Matching a required bulk modulus within crystals of space group P6_3/mmc

Of 9 crystals of space group P6_3/mmc, which reaches a bulk modulus of 108.41 GPa, within 8.00 GPa? Calculations with SevenNet-0 in SevenNet answer this, one candidate at a time. Earlier calculations provide the mean nearest-neighbour distance listed below for each candidate.

| candidate | mean nearest-neighbour distance (Å) |
|---|---|
| YInCd2O5 | 2.2017 |
| Zr2GaC | 2.4829 |
| Hf6In5 | 2.9937 |
| Zr2AlC | 2.4948 |
| Zr2TiC | 2.4922 |
| Zr2InC | 2.5318 |
| MoB2 | 1.9429 |
| Zr2TlC | 2.5428 |
| WMo2N3 | 2.1829 |

Earlier results for crystals of space group P6_3/mmc show that a larger mean nearest-neighbour distance mostly goes with a lower bulk modulus. This guides the choice of candidates.

Starting with WMo2N3 gives a bulk modulus of 367.80 GPa. Too high. Next is a crystal with a larger mean nearest-neighbour distance: Hf6In5, at 2.9937 Å. It gives 96.19 GPa. The value lies below the target, so Zr2TlC is chosen for its smaller mean nearest-neighbour distance, 2.5428 Å. It yields 103.09 GPa. That is close enough to the target, and this crystal is the one looked for.